At which strain along [001] under uniaxial stress does the uniaxial stress of Zr2Ta5C7 (C2/m) come to -10.288 GPa, within 0.900 GPa? Calculations with MACE-MPA-0 in MACE 0.3.16 answer this. The available settings are limited to -1.6, -0.8, +0.8 and +1.6 %, and no runs are possible between or beyond them.

A first run at -0.8 % gives -4.727 GPa.

With the result too high, the choice of the next setting follows from the fact that more stretching needs more tensile stress. Running -1.6 % gives -9.677 GPa.

With this result inside the tolerance, the search for -10.288 GPa is complete after two runs.